## Exercise: a search through crystals that contain tungsten for a chosen Debye temperature

Here we search for a Debye temperature of 279.4 K, within 8.0 K, among 12 crystals that contain tungsten. Candidates are calculated one at a time with SevenNet-0 in SevenNet. We start from the volume per atom of each candidate, which earlier calculations provide. The values are collected below.

| candidate | volume per atom (Å³) |
|---|---|
| CoNiW2 (Pmmm) | 13.3 |
| WSi2 (I4/mmm) | 13.7 |
| ZrHf3W2N6 (R3) | 11.2 |
| ZrWN2 (P-3m1) | 11.0 |
| TaNbW2 (Pmmm) | 17.1 |
| BeWO4 (F-43m) | 20.7 |
| NiPt2W (P4/mmm) | 14.5 |
| ZrTiW2Si4 (Pmm2) | 15.8 |
| WMo (CsCl type) | 16.1 |
| WMo2N (P6_3/mmc) | 13.3 |
| HfWO4 (P4/mmm) | 10.9 |
| ReW2Mo (Ama2) | 16.0 |

Among crystals that contain tungsten, earlier results show the Debye temperature mostly falling as the volume per atom rises: a larger volume per atom usually means a lower Debye temperature. This guides the search.

The first candidate is WSi2, and its Debye temperature comes out as 362.0 K.

Since we are above the target, we move to a larger volume per atom and try WMo, with a volume per atom of 16.1 Å³. This gives 143.7 K.

A straight line through the last two results puts the target at a volume per atom of about 14.6 Å³. Of the remaining candidates, NiPt2W (14.5 Å³) comes nearest, and it gives 284.8 K.

This is within the tolerance, so this crystal is the one we were looking for.